## Determination of the biaxial strain in the (0001) plane that yields a prescribed band gap in AlGaIn2O6 (R3)

At which biaxial strain in the (0001) plane does the band gap of AlGaIn2O6 (R3) come to 1.888 eV, within 0.020 eV? This is determined below with PBEsol in Quantum ESPRESSO. The settings considered here are restricted to -1.2, 0, +1.2 and +2.4 %.

Starting at 0 %, the calculation gives 2.046 eV.

Since the value is too high and the direction of change is not yet known, a second calculation is carried out at -1.2 %, yielding 2.175 eV.

A linear estimate from the last two runs places the target near +1.5 %. The closest setting available is +1.2 %, and it yields 1.892 eV.

With this value, the target of 1.888 eV is met within the tolerance, so the search was ended after three runs.